# Tuning the density of MoSO6 (Pmn2_1) by pressure

The pressure that brings the density of MoSO6 (Pmn2_1) to 3.465 g/cm³ ± 0.010 g/cm³ is sought, using rev-vdW-DF2 in VASP 6.6.1. The available settings are limited to 0, 0.5, 1 and 1.5 GPa. No other values can be run.

Starting at 1.5 GPa gives 3.595 g/cm³. The value is too high. Since pressure raises the density, the next run uses 0.5 GPa, which gives 3.469 g/cm³. That meets the target within the tolerance. The search stops here after two runs.